We look for a crystal with a band gap of 7.3 eV, within 0.2 eV, among 14 crystals that contain oxygen, calculating one candidate after another with PBE0@PBE in GPAW 26.7.0. Before any of these values were calculated, the structures were relaxed using PBEsol.

The candidates and their known values of mean atomic mass are these:

| candidate | mean atomic mass (u) |
|---|---|
| BaSrPb2O6 (Imm2) | 73.53 |
| Na2TaNbO6 (P4/mmm) | 41.58 |
| TaAlSn2O6 (P4/mmm) | 54.13 |
| MgZn2O3 (P6_3mc) | 33.84 |
| Ca2PbO4 (Pbam) | 50.19 |
| Li2BiSbO6 (R3) | 44.06 |
| ZrSiO4 (I4_1/amd) | 30.55 |
| SrSnO3 (Imma) | 50.87 |
| ZnSiO3 (R-3) | 28.29 |
| Li2O (antifluorite) | 9.96 |
| Hf2SiGeO8 (P3m1) | 48.81 |
| CaZnO2 (P3m1) | 34.36 |
| ZnAl2O4 (spinel) | 26.19 |
| Sr3Hf2SnO9 (P-3m1) | 58.84 |

Looking at earlier results for crystals that contain oxygen, a higher mean atomic mass generally comes with a smaller band gap. This trend, limited to crystals that contain oxygen, shapes the search.

For Hf2SiGeO8, the first crystal calculated, the band gap is 6.3 eV. The result falls short, pointing to a crystal with a lower mean atomic mass. We take Na2TaNbO6, at 41.58 u, and obtain 4.3 eV. Na2TaNbO6 goes the wrong way, which shows that the mean atomic mass alone does not decide the outcome. The search continues. Since the value is below the target, a crystal with a lower mean atomic mass comes next. ZnAl2O4, whose mean atomic mass is 26.19 u, yields 6.7 eV. That is too low, so the next candidate should have a lower mean atomic mass: Li2O, with 9.96 u. It gives 7.4 eV. With that result, the search has found its crystal, after four runs.